Target density of Al2O3 (R-3c): scan over biaxial strain in the (0001) plane

The density of Al2O3 (R-3c) was to be brought to 3.720 g/cm³, within 0.006 g/cm³, by choice of the biaxial strain in the (0001) plane. The runs used PBE in Quantum ESPRESSO. The set of settings was fixed in advance at 0, +0.75, +1.5 and +2.25 %, so runs could be made at these values only.

A first run at +0.75 % gave 3.803 g/cm³. With the value so far too high, the search moved to the side indicated by the physics, because stretching a crystal usually lowers its density. The run at +1.5 % gave 3.760 g/cm³. A linear estimate from the last two runs put the target at about +2.20 %. The run was made at +2.25 %, the nearest available, and gave 3.718 g/cm³. This was within the tolerance, and the search ended after three runs.